I search 8 crystals that contain gallium for an effective electron mass of 0.32 mₑ, within 0.01 mₑ, calculating each candidate in turn with PBEsol in VASP 6.6.1.

The minimum direct gap of each candidate is known from earlier calculations and is listed below.

```
candidate   structure  minimum direct gap (eV)
Al2Ga2GeO8         Cm                    3.004
GaBiS3         P2_1/m                    1.540
AlGaSbP           R3m                    0.404
SrLiGaP2        I-4m2                    0.791
Al3GaInP5        Imm2                    1.324
Y6AlGaN8         P3m1                    1.099
Ga2InBN4           Pm                    1.289
LaYGa2O6        I-42m                    3.627
```

I choose the next candidate using a trend seen earlier for crystals that contain gallium: where the minimum direct gap is larger, the effective electron mass is mostly larger as well.

My first run is for AlGaSbP, and the result is 0.29 mₑ. Too low, so I move to a larger minimum direct gap and pick SrLiGaP2 (0.791 eV). The result is 0.32 mₑ. This crystal meets the target, and I end the search.